Screening crystals that contain lutetium by their band gap

The task is to find, among 11 crystals that contain lutetium, a crystal whose band gap is 4.3 eV, allowing a deviation of 0.2 eV. We calculate the candidates one after another with PBE in VASP 6.6.1.

Earlier calculations have already given the volume per atom of every candidate. These values are collected in the following table.

<table>
<tr><th>candidate</th><th>structure</th><th>volume per atom (Å³)</th></tr>
<tr><td>LuSbN2F2</td><td>P-4m2</td><td>12.91</td></tr>
<tr><td>LuAuGe</td><td>P6_3mc</td><td>20.47</td></tr>
<tr><td>LuCo2</td><td>cubic Laves</td><td>14.75</td></tr>
<tr><td>Lu2TaNbSi4O16</td><td>P-4m2</td><td>11.02</td></tr>
<tr><td>DyLuPt2Bi2</td><td>P-4m2</td><td>25.35</td></tr>
<tr><td>LuYAl2O6</td><td>R3</td><td>10.38</td></tr>
<tr><td>Lu2Ga3In3</td><td>Pmm2</td><td>21.78</td></tr>
<tr><td>LuGaO3</td><td>R-3</td><td>11.78</td></tr>
<tr><td>LuGa2InO6</td><td>R3</td><td>11.76</td></tr>
<tr><td>LuScTi2O6</td><td>P-3m1</td><td>12.06</td></tr>
<tr><td>LaLu2AlO6</td><td>P3m1</td><td>12.91</td></tr>
</table>

Among crystals that contain lutetium, a larger volume per atom has mostly gone together with a smaller band gap in earlier results. This helps us decide which candidate to try next. The first candidate is LuScTi2O6, with a calculated band gap of 0.0 eV. Since the value is too low, the next candidate should have a smaller volume per atom. We take LuYAl2O6 (10.38 Å³) and find 5.3 eV. A linear estimate from the last two results suggests a volume per atom of roughly 10.70 Å³. Among those left, Lu2TaNbSi4O16 is the nearest, at 11.02 Å³. Its result is 2.7 eV. At this point the search has no crystal to propose. With 4.3 eV as the goal, the results so far and the rule we followed indicate a volume per atom between 10.38 Å³ and 11.02 Å³ for the wanted crystal. None of the remaining candidates has a value in that range. For reference, the closest result was that of LuYAl2O6, at 5.3 eV.